The number of layers at which ZrSe2 (CdI2 type) reaches a target electron affinity

Runs with PBE+D3(BJ) in GPAW are used to find the number of layers at which ZrSe2 (CdI2 type) has an electron affinity of 5.30 eV, to within 0.01 eV. Calculations are available only at the following settings: 1, 2, 3 and 5 layers.

At 2 layers, the first run yields 5.23 eV.

Too low so far. To find out which way to move, a second run is made at 5 layers, and it yields 5.30 eV. The result agrees with the target of 5.30 eV within the tolerance, so the search stops here.